## Finding the biaxial strain in the (0001) plane that gives GaInS2 (R3m) a target density

To find the biaxial strain in the (0001) plane that brings the density of GaInS2 (R3m) to 4.30 g/cm³ (within 0.01 g/cm³), I ran a series of PBE+D3(BJ) calculations in GPAW. The only settings I can do runs at are -2, -1, 0, +1 and +2 %.

I started at 0 % and got 4.36 g/cm³. So far the value is too high. We know that stretching a crystal usually lowers its density, so the next setting I tried was +2 %. It gave 4.25 g/cm³. Linearly, the last two runs point to about +1.1 %. I used +1 %, the nearest available setting, which comes out at 4.30 g/cm³. That meets the target within the tolerance, after three runs.